Using rev-vdW-DF2 in CP2K 2026.2, we work through 14 crystals that contain aluminium, one at a time, in search of a volume per atom of 23.9 Å³ within 0.6 Å³.

We start from the known mean atomic mass of the candidates, listed below.

| candidate | structure | mean atomic mass (u) |
|---|---|---|
| Zn2AlAg | F-43m | 66 |
| SrAlGeH | P3m1 | 47 |
| SrAlGaS4 | P4/nbm | 45 |
| Al2GaAsN2 | I-4m2 | 38 |
| SrAlGe | P-6m2 | 62 |
| Al4Sb2AsN | R3m | 55 |
| ScAl4GaN6 | Cm | 26 |
| Al2SbP | P-4m2 | 52 |
| YAl2InN4 | P-42m | 39 |
| Cs2AlGaS4 | C2 | 61 |
| AlGaSbP | Pmm2 | 62 |
| Cr2AlC | P6_3/mmc | 36 |
| Al2AsP | Pmn2_1 | 40 |
| AlGaIn2As4 | I-4 | 78 |

For crystals that contain aluminium, earlier results link a higher mean atomic mass to a mostly larger volume per atom, and the search relies on this link.

The first candidate is Cs2AlGaS4, and its volume per atom comes out as 30.8 Å³. To bring the result down, we take a crystal with a lower mean atomic mass, namely SrAlGaS4 at 45 u. Its result is 23.7 Å³. This crystal meets the target of 23.9 Å³, and the search stops.